Among 9 crystals of space group I-4, which one has a minimum direct gap of 5.3 eV to within 0.2 eV? We calculate the minimum direct gap with HSE06 in VASP 6.6.1, taking one candidate at a time. The atomic positions and cell shapes had already been relaxed with PBEsol before the present calculations.

Before the search begins, the mean atomic mass is known for all candidates. The values are listed below.

| candidate | mean atomic mass (u) |
|---|---|
| GaPO4 | 27 |
| Cu2HgSnTe4 | 120 |
| ZrHfTiSiS8 | 50 |
| MgAg2SnS4 | 61 |
| In5AsP4 | 77 |
| BaSrW2O8 | 60 |
| ZrHfGeSnO8 | 49 |
| ScHf2TaO8 | 59 |
| BeSO4 | 18 |

Earlier results for crystals of space group I-4 show that those with a higher mean atomic mass mostly have a smaller minimum direct gap. We use this to guide the choice among the candidates.

Starting with GaPO4, we obtain a minimum direct gap of 7.0 eV.

Since the value is too high, we choose ZrHfGeSnO8, which has a higher mean atomic mass of 49 u. The calculation yields 5.3 eV.

This crystal therefore meets the target of 5.3 eV within the tolerance, and the search ends after two runs.